A target band gap among crystals of space group Pm

I have 8 crystals of space group Pm to choose from and want one with a band gap of 1.16 eV, within 0.05 eV. The band gap is calculated with WC in GPAW, candidate by candidate. For the structures themselves I relied on a prior relaxation with PBEsol.

The following list shows the mean atomic mass of all candidates, which is available before the search begins.

| candidate | mean atomic mass (u) |
|---|---|
| TaVS5 | 56.03 |
| BaSrIClF2 | 70.88 |
| Al2B2PN3 | 18.57 |
| TaVO5 | 44.56 |
| PtIr3Si3Ge | 116.08 |
| Pt2Te3Se | 141.99 |
| AlGaIn2N4 | 47.80 |
| TaVSe5 | 89.54 |

For crystals of space group Pm, earlier results suggest that the band gap is mostly smaller where the mean atomic mass is higher. I let this guide the search. I begin the search with TaVSe5 and obtain a band gap of 0.00 eV. That is too low, so I turn to a crystal with a lower mean atomic mass: TaVS5, whose mean atomic mass is 56.03 u. It gives 0.00 eV. Too low, so the next candidate should have a lower mean atomic mass. I pick TaVO5, with 44.56 u, which gives 0.79 eV. Since the value is too low, I choose a crystal with a lower mean atomic mass, namely Al2B2PN3 at 18.57 u. Its result is 1.16 eV. This candidate is the one I wanted, found after four runs.